Finding the biaxial strain in the (001) plane that gives Rb2S (antifluorite) the wanted mean nearest-neighbour distance

I looked for the biaxial strain in the (001) plane at which Rb2S (antifluorite) has a mean nearest-neighbour distance of 3.3690 Å, within 0.0020 Å. The runs used MS2 in GPAW. Keep in mind that the settings are limited to -1.6, -0.8, 0, +0.8 and +1.6 %.

The starting point was 0 %, which gave 3.3568 Å.

We are too low at this point. It is known that stretching a crystal usually moves its atoms apart. That points to +1.6 %, which gives 3.3802 Å.

From the last two runs, a linear estimate gives roughly +0.83 %. So I ran +0.8 %, the nearest setting. That gave 3.3683 Å.

This lies within the tolerance of the target. The search took three runs.